At which biaxial strain in the (001) plane does the mean nearest-neighbour distance of TaNb5Al4Mo6 (C2) reach 2.577 Å within 0.003 Å? Determined by calculations with SevenNet-l3i5 in SevenNet. The available settings are limited to -2.4, -1.2, 0, +1.2 and +2.4 %.

At 0 %: 2.615 Å.

As stretching a crystal usually moves its atoms apart, a value that is too high points to -2.4 %. That run gives 2.578 Å.

That matches 2.577 Å within tolerance, and the search stops here, after two runs.